**Adjustment of pressure to obtain a given density in Rh (fcc)**

The aim is to find the pressure for which Rh (fcc) has a density of 12.024 g/cm³, to within 0.040 g/cm³. Calculations with GFN1-xTB, carried out in tblite, serve this purpose. Only the settings 0, 5, 10 and 15 GPa are accessible to calculation.

A first calculation is carried out at 5 GPa and returns 12.308 g/cm³.

The result so far is too high. The relation that pressure raises the density determines the side on which the search continues, and the calculation at 0 GPa yields 12.014 g/cm³.

The target is thereby reached within the tolerance, and the search closes after two runs.

Interpolation between the runs places the exact value of 12.024 g/cm³ at about 0.17 GPa.